At which biaxial strain in the (0001) plane does the maximum zone-centre phonon frequency without LO shift of Pb2TeS (R-3m) come to 162 cm⁻¹, within 1 cm⁻¹? This is determined with PBE in Quantum ESPRESSO 7.5. Calculations are available for -1.5, 0, +1.5 and +3 % only.

At 0 %, the first run yields 158 cm⁻¹.

The value is too low. Since one run does not show which way to go, a second run is made at -1.5 %, giving 162 cm⁻¹.

This result lies within the tolerance, so no further runs are made.